To find which of 9 films with (100) faces that contain palladium reaches a net spin moment per atom of 1.47 μB within 0.05 μB, candidates are calculated in turn with PBEsol in Quantum ESPRESSO 7.5. Earlier calculations provide the mean nearest-neighbour distance for every candidate. These values are collected in the following table.

```
candidate       crystal structure                    film  mean nearest-neighbour distance (Å)
Ni3Pd2(100)                     –  7 Å, Pd at the surface                                 2.48
InNi3Pd(100)                    –  7 Å, In at the surface                                 2.52
Co3Pd(100)                   Imm2                   6.4 Å                                 2.39
Co6Pd(100)                   C2/m                   7.8 Å                                 2.36
SrFePdGe2(100)              I-4m2                   6.4 Å                                 2.55
CoAu3Pd(100)                    –  8 Å, Co at the surface                                 2.64
Ni3AuPd(100)                    –  7 Å, Au at the surface                                 2.49
VPd3(100)                  I4/mmm                   7.6 Å                                 2.58
Ni3PdPt(100)                    –  7 Å, Pt at the surface                                 2.49
```

Earlier results for films with (100) faces that contain palladium show that those with a larger mean nearest-neighbour distance mostly have a smaller net spin moment per atom. This trend guides the choice of the next candidate.

The first candidate is CoAu3Pd(100), and its net spin moment per atom comes out as 0.41 μB. The result lies below the target, so the next choice is Ni3Pd2(100), with a smaller mean nearest-neighbour distance of 2.48 Å. This gives 0.59 μB. To raise the value toward the target, we move to a smaller mean nearest-neighbour distance with Co6Pd(100), whose mean nearest-neighbour distance is 2.36 Å. Its result is 1.60 μB. Joining the last two results with a straight line points to a mean nearest-neighbour distance of about 2.38 Å. Among those still untried, Co3Pd(100) (2.39 Å) is nearest, and its result is 1.49 μB. Its result matches the target of 1.47 μB within the tolerance, so the search stops after four runs with this crystal.